Among 10 crystals of space group P4/mmm, which reaches an elastic constant C11 of 309.45 GPa to within 10.00 GPa? VASP 6.6.1 calculations with r2SCAN, one candidate at a time, will tell.

Earlier calculations give the following volumes per atom for the candidates.

| candidate | volume per atom (Å³) |
|---|---|
| Sr2InSbO6 | 13.73 |
| TaPd | 16.11 |
| HgCdSe2 | 23.40 |
| ZrTiPb2O6 | 13.37 |
| CuSnPF | 17.18 |
| HfCrN2 | 10.57 |
| GeSnSe2 | 24.76 |
| AuPd2Sn | 16.97 |
| Pb2TeS | 31.10 |
| BaTaNO2 | 13.84 |

Guide for the choice: in earlier results for crystals of space group P4/mmm, the elastic constant C11 was mostly lower where the volume per atom was larger.

The first candidate is HfCrN2, with an elastic constant C11 of 489.08 GPa. The value exceeds the target, so the next candidate has a larger volume per atom. CuSnPF, at 17.18 Å³, gives 112.10 GPa. The linear estimate is a volume per atom of about 13.72 Å³. Of the remaining candidates, Sr2InSbO6 comes closest with 13.73 Å³, and it gives 307.09 GPa. It meets the target 309.45 GPa, and the search ends with this crystal.